It was to be determined which of 10 crystals of three elements has a formation energy of -0.40 eV/atom within 0.07 eV/atom. Candidates were calculated one after the other using VASP at the LDA level.

Values of volume per atom from earlier calculations are collected below for all candidates.

```
candidate,structure,volume per atom (Å³)
Hg5Te4S,R3m,31.8
Ta2NbGe6,C222,15.5
NbCo6W,P-6m2,11.1
VMoC2,P4/mmm,9.4
Al2PdSi2,P-3m1,16.6
Nb2Co5Ir,Amm2,12.0
ScAlO3,C2/m,10.1
GeSn2Pb2,Imm2,34.1
MgSn2O4,R3m,13.4
ZnCd2Pt,P4/mmm,16.7
```

In earlier results for crystals of three elements, candidates with a larger volume per atom mostly showed a higher formation energy as well. The search is directed accordingly. For MgSn2O4, calculated first, the result was -1.96 eV/atom. The value falls short of the target. Accordingly, Hg5Te4S, whose volume per atom is larger at 31.8 Å³, was calculated next and yielded -0.14 eV/atom. Since the last result was too high, a candidate with a smaller volume per atom was taken. For ZnCd2Pt (16.7 Å³), -0.13 eV/atom was obtained. Against expectation, the value for ZnCd2Pt lies further from the target. Evidently the volume per atom does not determine the outcome alone. The search was continued. Since the last result was too high, a candidate with a smaller volume per atom was taken. For Ta2NbGe6 (15.5 Å³), -0.36 eV/atom was obtained. This crystal meets the tolerance and is recorded as the result of the search, which required four runs.